Calculations with PBE in Quantum ESPRESSO 7.5 are used to search 11 crystals of three elements for one whose maximum zone-centre phonon frequency without LO shift comes to 589.0 cm⁻¹, allowing a deviation of 20.0 cm⁻¹, with one candidate calculated at a time. Earlier calculations have already provided the mean nearest-neighbour distance for every candidate, and these values are collected below.

```
candidate         structure  mean nearest-neighbour distance (Å)
AlGaF6                  R-3                                1.842
La2Se2S               P-6m2                                2.926
ZnSiN2                  R3m                                1.789
SnPbO3                 Amm2                                2.129
Mg3CdF8               Pm-3m                                2.210
Zn2TeS                 P3m1                                2.444
RbZnF3     cubic perovskite                                2.266
TaInO4                 Cmmm                                2.021
ZnPtSn2               P-3m1                                2.702
NaLiCl2              P4/mmm                                2.733
TiPtSi         half-Heusler                                2.553
```

For crystals of three elements, earlier results indicate that a larger mean nearest-neighbour distance mostly comes with a lower maximum zone-centre phonon frequency without LO shift. This relation is used to direct the search.

For the first candidate, La2Se2S, the result is 305.1 cm⁻¹. With the value too low, the next choice is TiPtSi, which has a smaller mean nearest-neighbour distance of 2.553 Å and gives 281.8 cm⁻¹. Contrary to what the rule of thumb suggests, the value for TiPtSi lies further from the target, and the mean nearest-neighbour distance clearly does not account for everything. The search proceeds nonetheless. Because the value is below the target, SnPbO3 is tried next, since its mean nearest-neighbour distance of 2.129 Å is smaller. It returns 602.6 cm⁻¹. This crystal is therefore the one that was sought, and the search ends here.